# Finding a crystal with a given density of states near the Fermi level among crystals that contain tin

Of 10 crystals that contain tin, one was sought with a density of states near the Fermi level of 0.386 states/eV per atom, within 0.050 states/eV per atom. The density of states near the Fermi level was calculated candidate by candidate, using LDA in ABINIT. For each candidate the volume per atom had been calculated before. The table gives these values.

| candidate | structure | volume per atom (Å³) |
|---|---|---|
| LiInSn | half-Heusler | 23.9 |
| Na2AuSn | F-43m | 19.9 |
| GeSnPb2 | P-4m2 | 33.7 |
| HfNi2Sn | Heusler | 14.3 |
| Ta3Sn | Pm-3n | 17.7 |
| SnAs | rock salt | 22.8 |
| InNiSn | half-Heusler | 18.7 |
| V3Sn | Pm-3n | 14.3 |
| Nb3Sn | Pm-3n | 17.8 |
| Li2AuSn | F-43m | 16.1 |

Earlier results for crystals that contain tin showed that those with a larger volume per atom mostly had a lower density of states near the Fermi level. This guided the choice of candidates.

A first calculation on SnAs gave a density of states near the Fermi level of 0.312 states/eV per atom. Since the value was too low, the next candidate needed a smaller volume per atom. Na2AuSn, at 19.9 Å³, was run and gave 0.335 states/eV per atom. Result too low. Moved to a smaller volume per atom with InNiSn (18.7 Å³): 0.354 states/eV per atom. That matched the target of 0.386 states/eV per atom within the tolerance, and the search among crystals stopped here.